**Progress on adjusting biaxial strain in the (010) plane to bring the mean nearest-neighbour distance of VW2MoS8 (Pmm2) to a target value**

We want to find the biaxial strain in the (010) plane at which the mean nearest-neighbour distance of VW2MoS8 (Pmm2) comes to 2.370 Å, to within 0.001 Å, using GFN1-xTB calculations in tblite. The available settings are -3, -2, -1 and 0 %, and any answer must come from this list.

The first run, at 0 %, gives 2.389 Å. Our current value was too high. Physics helps here: stretching a crystal usually moves its atoms apart. That fixes the side of the next setting, −2 %, and the run there gave 2.376 Å. From a linear estimate through the last two points, the target lies near −2.9 %. We ran the closest available setting, −3 %, and obtained 2.371 Å. That result falls inside the tolerance, and the search ends after three runs.